Which of 10 crystals of space group P3m1 has a minimum optical phonon frequency of 24 cm⁻¹, within 5 cm⁻¹? The minimum optical phonon frequency is calculated for one candidate at a time with PET-OMat-S in UPET.

For each candidate, the bulk modulus from earlier calculations is as follows.

```
candidate    bulk modulus (GPa)
AlGa2PN2                  115.4
Mg2Cd4Te3S3                41.5
MnCo6Ni5                  161.1
Zn4Te2SeS                  50.7
Al3CoAg                   110.5
Zn3Hg3SeS5                 55.0
Zn2HgTe2Se                 40.6
GaTlAsP                    51.4
TiMoSi                    137.7
Si4GeSn2C5                137.7
```

Among crystals of space group P3m1, a higher bulk modulus has mostly gone with a higher minimum optical phonon frequency in earlier results. The choice of candidates follows this rule.

The first candidate, Zn4Te2SeS, gives a minimum optical phonon frequency of 34 cm⁻¹.

Too high, so the search turns to a lower bulk modulus, choosing Mg2Cd4Te3S3 (41.5 GPa), which gives 20 cm⁻¹.

Mg2Cd4Te3S3 gives 20 cm⁻¹, meeting the target after two runs.